Setting the biaxial strain in the (0001) plane to get the target mean nearest-neighbour distance for SnS2 (R-3m)

The question was what biaxial strain in the (0001) plane brings the mean nearest-neighbour distance of SnS2 (R-3m) to 2.5549 Å, give or take 0.0020 Å. I searched for the answer with HSE06+D3(BJ) in the unnamed code. Any run I do has to be at one of -1.6, -0.8, 0, +0.8 and +1.6 %, as no other settings are possible.

My first run, at -1.6 %, gave 2.5312 Å. The value so far was too low. Since stretching a crystal usually moves its atoms apart, I knew which side to go to, and the next run at 0 % gave 2.5462 Å. Following a straight line through the last two results, I expected the target near +0.93 %. So I tried +0.8 %, the nearest setting, and got 2.5536 Å. This is close enough to 2.5549 Å, and the search ended with that run.